For Ti4TeS3 (P-6m2), we look for the shear strain between [1-100] and [11-20] at which the mean nearest-neighbour distance comes to 2.515 Å, allowing a deviation of 0.001 Å. Each run uses PBE in GPAW 26.7.0. Calculations are available only at the following settings: 0, +1.5, +3 and +4.5 %.

At 0 %, the first result is 2.523 Å.

Our first choice was an extreme setting, and it produced a value that is too high. Only one side of the range is left to search. Running +3 % gives 2.515 Å. Here the result meets the target within the tolerance, and the search is complete after two runs.